Searching crystals that contain germanium for a given shear modulus

Question: which of 8 crystals that contain germanium has a shear modulus of 40.2 GPa, within 0.6 GPa? The shear modulus is calculated with r2SCAN in the unnamed code, one candidate at a time.

From earlier calculations, the volume per atom is known for every candidate. It is listed below.

| candidate | volume per atom (Å³) |
|---|---|
| SiGe2Sn3N8 (Cm) | 11.275 |
| Ge3Sn3N8 (Imm2) | 11.577 |
| BaGeO3 (cubic perovskite) | 12.019 |
| CaGeO3 (cubic perovskite) | 10.402 |
| Si4GeC5 (P3m1) | 10.643 |
| Si2GeSn3N8 (Cm) | 10.982 |
| CoGe2 (fluorite) | 14.642 |
| SrGeO3 (cubic perovskite) | 11.000 |

In crystals that contain germanium, the shear modulus is mostly lower where the volume per atom is larger. Earlier results show this, and we use it to choose.

1. CaGeO3 is calculated first. It gives 136.1 GPa.
2. The last result is too high. So a crystal with a larger volume per atom is next: CoGe2, with 14.642 Å³. It gives 39.9 GPa.

This is the crystal that was sought.